### BaSnO3 (cubic perovskite): longitudinal speed of sound controlled by pressure

Calculations with PBE, carried out in VASP, are used to find the pressure that brings the longitudinal speed of sound of BaSnO3 (cubic perovskite) to 6.632 km/s, within 0.050 km/s. The data cover the settings 0, 5, 10 and 20 GPa and no others.

At 5 GPa, the starting point, the result is 6.407 km/s. Too low, and with only one point the trend is unknown. A run at 20 GPa gives 7.090 km/s.

A straight line through the last two runs reaches the target at about 9.9 GPa. The nearest available setting is 10 GPa, which gives 6.664 km/s. Here the result is close enough to 6.632 km/s to fall within the tolerance, which ends the search.

Listed in order of execution, the runs are as follows.

| pressure (GPa) | longitudinal speed of sound (km/s) |
|---|---|
| 5 | 6.407 |
| 20 | 7.090 |
| 10 | 6.664 |